Biaxial strain in the (100) plane as a route to a target volume per atom in ZrHfTi2O8 (C222)

At which biaxial strain in the (100) plane does the volume per atom of ZrHfTi2O8 (C222) reach 13.297 Å³, within 0.020 Å³? Calculations with CHGNet 0.3.0 in the chgnet package answer this. Runs can only be done at -2, -1, 0, +1 and +2 %.

The first run, at -2 %, gives 12.939 Å³. The current result is too low, and stretching a crystal usually gives it more volume. The search therefore continues with -1 %, which gives 13.034 Å³. A linear estimate from the last two runs points to about +1.8 %. The closest setting on offer is +2 %. It gives 13.307 Å³. That meets the target within the tolerance, so the search finishes with three runs.